The pressure at which the lattice parameter b of TaVO5 (P2/m) attains 3.53 Å, to within 0.01 Å, is to be determined. For this purpose, calculations are carried out with PBEsol using VASP 6.6.1. The settings open to calculation are restricted to 0, 5, 10 and 15 GPa.

A first calculation is made at 0 GPa, giving 3.61 Å.

The value obtained so far is too high. Since pressure usually shortens the lattice parameters, the next run is made at 10 GPa, which gives 3.53 Å. Since this falls within the tolerance, the search is complete, two runs having been made.